Finding a crystal with the wanted band gap among crystals of space group Pna2_1

This search covers 12 crystals of space group Pna2_1. The goal is a band gap of 2.33 eV within 0.09 eV, and we calculate candidates one at a time using LDA in VASP.

From earlier calculations, the volume per atom is already known for every candidate:

| candidate | volume per atom (Å³) |
|---|---|
| MgSiAs2 | 23.01 |
| ZnSnN2 | 13.06 |
| MgGeN2 | 11.50 |
| MgSiP2 | 20.49 |
| ZnGeN2 | 11.05 |
| ScInN2 | 14.42 |
| ScBN2 | 8.82 |
| ZnSiN2 | 10.05 |
| ScGaN2 | 12.33 |
| MoO3 | 12.89 |
| MgSiN2 | 10.44 |
| NaNbO3 | 11.36 |

Among crystals of space group Pna2_1, a larger volume per atom has mostly gone with a smaller band gap in earlier results. We use that to guide the choice.

Our first calculation is for MgSiAs2 and gives 1.33 eV.

That is too low, so a crystal with a smaller volume per atom is next: MgSiP2, whose volume per atom is 20.49 Å³. It gives 1.69 eV.

A linear estimate based on the last two results gives a volume per atom of roughly 16.01 Å³. Among those left, ScInN2 is closest at 14.42 Å³. Its result is 2.11 eV.

Drawing a straight line through the last two points, the target should sit at a volume per atom near 11.24 Å³. The closest remaining candidate is NaNbO3 at 11.36 Å³, which gives 2.36 eV.

That fits the target of 2.33 eV, so this crystal is the answer.